Calculations with PBE in VASP 6.6.1 were used to establish at which biaxial strain in the (001) plane the volume per atom of Si3GeSn2N8 (C2) comes to 11.641 Å³, with a tolerance of 0.030 Å³. The runs are restricted to the settings -1.6, -0.8, 0, +0.8 and +1.6 %.

The search was started at 0 %, where a value of 11.769 Å³ was obtained.

As the result is too high and stretching a crystal usually gives it more volume, the search was moved accordingly. With -0.8 %, 11.641 Å³ was obtained.

This lies within the tolerance, and the search was completed.